The aim here is to find which of 14 crystals with the cubic perovskite structure has a volume per atom of 49.25 Å³ within 0.90 Å³, calculating the volume per atom with PBE in the unnamed plane-wave code for one candidate at a time. The mean atomic mass, already known for each candidate, is listed in the following table.

| candidate | mean atomic mass (u) |
|---|---|
| BaSnO3 | 61 |
| TlPbCl3 | 104 |
| MgVS3 | 34 |
| BaTlBr3 | 116 |
| CrCdB3 | 39 |
| MgReSe3 | 89 |
| VAuSe3 | 97 |
| ZrTlF3 | 71 |
| TaCoS3 | 67 |
| MgSiSe3 | 58 |
| NbVS3 | 48 |
| KNbO3 | 36 |
| SrSnSe3 | 89 |
| GaTeCl3 | 61 |

The choice of candidates was guided by a trend seen earlier for crystals with the cubic perovskite structure: where the mean atomic mass is higher, the volume per atom is mostly larger as well.

The first calculation, for MgReSe3, gives a volume per atom of 24.26 Å³. As the result falls short of the target, BaTlBr3, with a higher mean atomic mass of 116 u, is calculated next and gives 49.42 Å³. That matches 49.25 Å³ within the tolerance, so this crystal is the one being looked for.